At which biaxial strain in the (0001) plane does the strain normal to the plane of AlCuO2 (R-3m) reach 0.37 %? A deviation of 0.05 % is allowed. The runs use WC in SIESTA 5.4.2. The settings at which a calculation may be performed are restricted to -1.6, -0.8, +0.8 and +1.6 %.

At +1.6 %, the first run yields -0.49 %. So far the result was too low. It is known that a crystal that is stretched in a plane usually gets thinner across it. That pointed to +0.8 % as the next setting. The run gave -0.25 %. A linear estimate puts the target near -1.27 %. The nearest setting available is -1.6 %. There the result is 0.49 %. Now the target is enclosed by the runs at -1.6 % and +0.8 %. The next setting, -0.8 %, sits between them. It gives 0.24 %. Result: no setting fits. The neighbours -1.6 % and -0.8 % straddle the target of 0.37 %. Both miss it by more than the tolerance. The closer value is 0.49 %, for -1.6 %. A straight line between the two results reaches the target at about -1.22 %.